## KF (rock salt): finding the pressure that gives the wanted mean nearest-neighbour distance

At what pressure does the mean nearest-neighbour distance of KF (rock salt) reach 2.61 Å, within 0.01 Å? We answer this with r2SCAN calculations in VASP. Pick from 0, 2.5, 5, 7.5 and 10 GPa. Those are the only settings we can run.

We start at 0 GPa. The result is 2.66 Å.

The last value was too high. Since pressure usually brings the atoms closer together, the right move is toward 5 GPa. The result there is 2.57 Å.

From the last two runs, a linear estimate puts the target at about 2.8 GPa. We take 2.5 GPa, the closest available. It gives 2.61 Å.

That is within the tolerance, so the search stops here.

The following table sums up the runs. Rows follow the order in which they were made.

```
pressure (GPa)  mean nearest-neighbour distance (Å)
0                                              2.66
5                                              2.57
2.5                                            2.61
```